At which strain along [1-100] under uniaxial stress does the volume per atom of TaMoTe3S (P3m1) come to 24.061 Å³? The answer is found by calculations with rev-vdW-DF2 in VASP. A deviation of up to 0.030 Å³ is accepted. Runs are possible only at the following settings: -3.6, -2.4, -1.2 and 0 %.

Run one uses 0 %. It yields 24.249 Å³. The current value is too high. It is known that stretching a crystal usually gives it more volume. The search therefore moves to -2.4 %, which gives 23.875 Å³. A linear estimate from the last two runs puts the target near -1.2 %. The closest setting that can be used is -1.2 %. It gives 24.048 Å³. The result is close enough to the target. The search finishes after three runs.